The target is a net spin moment per atom of 0.73 μB, within 0.05 μB, and the candidates are 9 crystals that contain iron. Calculations with PBEsol in GPAW 26.7.0 are run for one candidate after another. The following table gives the density of states near the Fermi level of the candidates, as obtained in earlier calculations.

```
candidate,structure,DOS within 0.2 eV of the Fermi level (states/eV per atom)
Ba2TaFeO6,P4/mmm,0.2
FePdB,Ima2,0.7
Fe3Ni5,Pm,1.0
TaFe2B4,Immm,0.6
FeCo6Pt,P4/mmm,1.2
HfFeNO,R3m,0.5
Mn2FeNi,P4/mmm,1.0
Fe2PdPt,I4/mmm,0.6
ZnFe3C,Pm-3m,0.7
```

For crystals that contain iron, earlier results indicate that the net spin moment per atom is mostly larger where the density of states near the Fermi level is higher. The search uses this to decide which candidate to try.

The search begins with Fe2PdPt, which gives 1.63 μB. The result is above the target. The search therefore moves to a crystal with a lower density of states near the Fermi level, Ba2TaFeO6 (0.2 states/eV per atom), which gives 0.40 μB. To bring the value up, the next candidate should have a higher density of states near the Fermi level. The choice is HfFeNO, at 0.5 states/eV per atom, which gives 0.75 μB. With this result inside the tolerance, the crystal is identified, and the workflow stops after three runs.